For Ga2AsP (P2_1/m), runs with HSE06 in the unnamed plane-wave code search for the share of Ga replaced by Al that brings the lattice parameter a to 6.8265 Å, within 0.0004 Å. Sampling is restricted to 0, 25, 62.5, 75 and 100 %, with nothing in between.

A first calculation at 0 % returns 6.8215 Å.

A first run at the outermost setting fell short, giving a value that was too low. Settings on the opposite side are all that remain. At 62.5 %, the result is 6.8265 Å.

This falls within the tolerance, so the search for 6.8265 Å ends with two runs.